Here the goal is a mean nearest-neighbour distance of 2.5864 Å for CuAuPd (P2/m), within 0.0009 Å, and the setting to vary is shear strain between [100] and [010]. All runs use PBEsol in the unnamed code. Runs were only possible at 0, +1.2, +2.4 and +3.6 %, so the answer is limited to those points.

Starting at 0 %, the result is 2.5926 Å. With the first run at the end of the range already too high, the search could only move one way. Running +2.4 % gave 2.5839 Å. Based on a straight line through the previous two runs, about +1.7 % should do it. Running at +1.2 %, the nearest option, gives 2.5882 Å. In the end no available setting works. The target, 2.5864 Å, lies between the results of the neighbouring settings +1.2 % and +2.4 %, and both fall outside the tolerance. +1.2 % is closest, at 2.5882 Å, and a straight-line estimate between the two puts the target near +1.7 %.